Question: which of 8 crystals of two elements reaches a minimum direct gap of 5.0 eV, within 0.1 eV? I compute candidates one by one using PBE0@PBE in GPAW. The geometries come from an earlier relaxation with LDA. The table shows the mean atomic mass, which is known for all candidates.

```
candidate     structure  mean atomic mass (u)
MgO         zinc blende                  20.2
HfS2           P4_2/nmc                  80.9
K2Se       antifluorite                  52.4
WO3           ReO3 type                  58.0
K2S        antifluorite                  36.8
K2O        antifluorite                  31.4
Ag2Se             Pn-3m                  98.2
SnO2             rutile                  50.2
```

Among crystals of two elements, a higher mean atomic mass has mostly gone with a smaller minimum direct gap in earlier results. This guides which candidate I try next.

Starting with Ag2Se, I obtain 3.3 eV. That is too low, so I turn to a crystal with a lower mean atomic mass: K2Se, at 52.4 u. It gives 4.1 eV. The result is below the target. Next is K2O, whose mean atomic mass is lower at 31.4 u. It gives 5.0 eV. The result is close enough to 5.0 eV. I take this crystal as the answer.